Which of 10 crystals of two elements has a density of 12.31 g/cm³, within 0.30 g/cm³? The density is calculated with revPBE in GPAW 26.7.0, one candidate at a time.

The table lists the known mean atomic mass of every candidate.

```
candidate           mean atomic mass (u)
FeCo (CsCl type)                      57
Al2Mo (I4/mmm)                        50
Al5Ir (R-3c)                          55
Si7C (P-43m)                          26
SnC (zinc blende)                     65
TaCu (NiAs type)                     122
TiO2 (Fd-3m)                          27
Ga2O3 (C2/m)                          37
AlSb (zinc blende)                    74
LuH2 (fluorite)                       59
```

For crystals of two elements, earlier results link a higher mean atomic mass to a higher density in most cases. The choice of the next candidate follows this trend.

First comes TiO2. Its density is 1.76 g/cm³.

The result is too low. A crystal with a higher mean atomic mass follows, TaCu at 122 u, and gives 12.10 g/cm³.

This crystal meets the target of 12.31 g/cm³ within the tolerance and is the one that was looked for.